Target: a minimum direct gap of 2.1 eV, with a tolerance of 0.1 eV, from a pool of 17 crystals that contain lead. We calculate candidates one by one with LDA in SIESTA. The atoms sit where a prior r2SCAN relaxation put them. The mean atomic mass of each candidate is already known and listed here.

<table>
<tr><th>candidate</th><th>structure</th><th>mean atomic mass (u)</th></tr>
<tr><td>CdPbTeS</td><td>R3m</td><td>120</td></tr>
<tr><td>PbZrO3</td><td>P4mm</td><td>69</td></tr>
<tr><td>HfSiGePbO8</td><td>P-1</td><td>51</td></tr>
<tr><td>Ta2PbBi2O9</td><td>I4/mmm</td><td>81</td></tr>
<tr><td>SrZr2PbO6</td><td>Pmm2</td><td>57</td></tr>
<tr><td>Cs2GePbO4</td><td>C2</td><td>76</td></tr>
<tr><td>ZrSnPb2O6</td><td>I4/m</td><td>72</td></tr>
<tr><td>ZrTiPb2O6</td><td>P4mm</td><td>65</td></tr>
<tr><td>HfAg2PbO4</td><td>P-6m2</td><td>83</td></tr>
<tr><td>PbClF</td><td>P6_3/mmc</td><td>87</td></tr>
<tr><td>MgPb3S4</td><td>R-3m</td><td>97</td></tr>
<tr><td>CaZr2PbO6</td><td>Pmm2</td><td>53</td></tr>
<tr><td>Zr2HfPb3O9</td><td>P3m1</td><td>75</td></tr>
<tr><td>Zn2Pb2SeS3</td><td>P3m1</td><td>90</td></tr>
<tr><td>Pb2TeS</td><td>R-3m</td><td>144</td></tr>
<tr><td>Ge2PbTe2Se</td><td>Cm</td><td>114</td></tr>
<tr><td>TiSnPb2O6</td><td>Fm-3m</td><td>68</td></tr>
</table>

The choice follows a trend seen for crystals that contain lead. Earlier results show that a higher mean atomic mass mostly comes with a smaller minimum direct gap.

1. We start with MgPb3S4: 0.7 eV.
2. Since that is too low, we choose ZrTiPb2O6, with a lower mean atomic mass of 65 u, and obtain 2.1 eV.

So this crystal is the one we were looking for.